## Screening of crystals that contain antimony for a target formation energy

The task is to find, among 8 crystals that contain antimony, one with a formation energy of -0.088 eV/atom within 0.009 eV/atom. Candidates are calculated one by one with PBEsol in Quantum ESPRESSO 7.5. From earlier calculations, the candidates have the following values of volume per atom:

<table>
<tr><th>candidate</th><th>structure</th><th>volume per atom (Å³)</th></tr>
<tr><td>Al4Sb3As</td><td>P-43m</td><td>27.485</td></tr>
<tr><td>Ga8SbAs2P5</td><td>R3m</td><td>21.697</td></tr>
<tr><td>GaIn3SbAs3</td><td>Pmm2</td><td>28.165</td></tr>
<tr><td>In5Sb3P2</td><td>R3m</td><td>30.688</td></tr>
<tr><td>AlGaInSb3</td><td>Imm2</td><td>30.603</td></tr>
<tr><td>InSb</td><td>wurtzite</td><td>34.620</td></tr>
<tr><td>Na9SbP2</td><td>Immm</td><td>22.568</td></tr>
<tr><td>Al4InSb5</td><td>Cm</td><td>30.078</td></tr>
</table>

The search is guided by a trend seen in earlier results for crystals that contain antimony: where the volume per atom is larger, the formation energy is mostly higher as well.

The search starts with Ga8SbAs2P5, which gives -0.310 eV/atom.

To raise the result, a crystal with a larger volume per atom is taken: In5Sb3P2 (30.688 Å³). Its result is -0.077 eV/atom.

The last two results, joined by a straight line, call for a volume per atom near 30.264 Å³. Among those left, Al4InSb5 (30.078 Å³) is closest. It gives -0.113 eV/atom.

Too low, so the search moves to a larger volume per atom. The choice is AlGaInSb3, with 30.603 Å³, which gives -0.088 eV/atom.

The result lies within the tolerance, so this crystal is the one sought. The search took four runs.